### Searching films that contain tellurium for a target ionisation energy

We search 15 films that contain tellurium for an ionisation energy of 5.422 eV within 0.050 eV, running PBEsol in GPAW 26.7.0 for one candidate after another. Known values of band gap from earlier calculations are collected here for all candidates.

| candidate | crystal structure | film | band gap (eV) |
|---|---|---|---|
| PbTe(110) | rock salt | 4.6 Å | 1.030 |
| InTe(110) | C2/m | 8.3 Å | 0.404 |
| GaAgTeSe(11-20) | P3m1 | 9.6 Å | 0.789 |
| GaCuTe2(110) | I-42d | 8.5 Å | 0.836 |
| Cd2TeSe(11-20) | P3m1 | 8.9 Å | 1.512 |
| CdTe(10-10) | P3_121 | 9.1 Å | 0.602 |
| Pb6TeSe2S3(100) | C2/m | 19.2 Å | 0.148 |
| HgPb3Te3Se(010) | Amm2 | 18.2 Å | 0.468 |
| ZnCd2Te3(110) | Cmc2_1 | 4.4 Å | 2.431 |
| NaInTeSe(100) | C2/m | 4.0 Å | 2.124 |
| ZnTe(11-20) | wurtzite | 4.3 Å | 2.755 |
| KAg2SbTe4(100) | I-42m | 7.3 Å | 0.365 |
| Zn2HgTe2Se(11-20) | P3m1 | 4.3 Å | 1.918 |
| Zn2HgTe3(11-20) | P3m1 | 4.4 Å | 1.903 |
| Zn2Hg2TeS3(11-20) | – | 8 Å, Te at the surface | 1.473 |

For films that contain tellurium, earlier results link a larger band gap to a higher ionisation energy in most cases. This trend guides which candidate is tried next.

Starting with NaInTeSe(100), we obtain an ionisation energy of 5.780 eV. Since the value is too high, we choose Cd2TeSe(11-20), whose band gap is smaller at 1.512 eV. The result is 5.592 eV. A straight line through the last two results puts the target at a band gap of about 0.959 eV. Of the remaining candidates, PbTe(110) comes nearest (1.030 eV) and gives 4.686 eV. From a linear estimate, the target lies at a band gap of about 1.422 eV. Among the candidates left, Zn2Hg2TeS3(11-20) is closest with 1.473 eV, giving 5.445 eV. This crystal matches the target of 5.422 eV, and the search ends after four runs.